A crystal with a wanted Young's modulus among crystals of space group P4/mmm

Suppose a Young's modulus of 39.8 GPa is required, within 8.0 GPa. Which of 16 crystals of space group P4/mmm provides it? We calculate candidates one at a time, using MACE with MACE-MPA-0. Before starting, we collect the mean nearest-neighbour distance of each candidate from earlier calculations in a table.

| candidate | mean nearest-neighbour distance (Å) |
|---|---|
| Ba2HfTiO6 | 2.1967 |
| Mg5ZnSe6 | 2.7266 |
| CaNbSO2 | 2.2715 |
| Lu2PN | 2.5883 |
| Co2AuSn | 2.7026 |
| Mn2Zn3Ni | 2.5876 |
| Ni2PdPt | 2.6301 |
| Fe9Ni2Pt | 2.4997 |
| GeSnPb2Se4 | 3.0333 |
| CdSnSeS | 2.8641 |
| Li2IBr | 2.8796 |
| NaGa6Pd | 2.6607 |
| LiAlO2 | 1.8727 |
| Co5Si3Ge2 | 2.3969 |
| Ba4Sn5PbO15 | 2.2538 |
| Ba2ScBiO6 | 2.2814 |

For crystals of space group P4/mmm, a larger mean nearest-neighbour distance mostly goes with a lower Young's modulus, as earlier results show. We use this to choose. A first calculation on Mg5ZnSe6 returns 100.8 GPa. To bring the result down, the search picks a crystal with a larger mean nearest-neighbour distance: Li2IBr (2.8796 Å). It gives 33.3 GPa. Here we have found the crystal in question, and no further run is needed.